**Search for a target band gap among crystals of space group C2/m that contain oxygen**

Which of 10 crystals of space group C2/m that contain oxygen has a band gap of 4.63 eV, within 0.07 eV? The band gap is calculated for one candidate at a time with HSE06 in VASP 6.6.1. Structural relaxation preceded the calculations and was done with r2SCAN.

The table lists the known mean atomic mass of every candidate.

| candidate | mean atomic mass (u) |
|---|---|
| La4SiO8 | 55 |
| GaInO3 | 47 |
| Ba2BiSbO6 | 70 |
| Ba2Cu2O3 | 64 |
| HfTaRu2O8 | 57 |
| LaCO | 56 |
| LaMg2TaO6 | 46 |
| GaSbO4 | 43 |
| Pb2TeO5 | 78 |
| La2YCu3O6 | 54 |

The choice is guided by earlier results for crystals of space group C2/m that contain oxygen, in which the band gap is mostly smaller where the mean atomic mass is higher.

1. Pb2TeO5 is taken first and gives 2.73 eV.
2. Since the value is too low, Ba2Cu2O3 follows, with its lower mean atomic mass of 64 u. The result is 3.55 eV.
3. A straight line through the last two results puts the target at a mean atomic mass of about 46 u. Of those left, LaMg2TaO6 comes nearest (46 u) and gives 4.60 eV.

This crystal meets the criterion, and the search concludes after three runs.